### Dependence of the volume per atom of Hf2NiCu (Amm2) on biaxial strain in the (010) plane

The aim was to find the biaxial strain in the (010) plane for which the volume per atom of Hf2NiCu (Amm2) equals 16.231 Å³ within 0.010 Å³. All runs used PBEsol in VASP 6.6.1. Calculations are available only at the following settings: -0.8, 0, +0.8 and +1.6 %.

We began at 0 %, which yields 16.053 Å³. It is known that stretching a crystal usually gives it more volume. As the value so far was too low, the search moved to +0.8 %, where the result was 16.147 Å³.

A straight line through the last two runs reaches the target at about +1.51 %. The nearest available setting, +1.6 %, gives 16.227 Å³. This agrees with the target of 16.231 Å³ within the tolerance, and the search ends after three runs.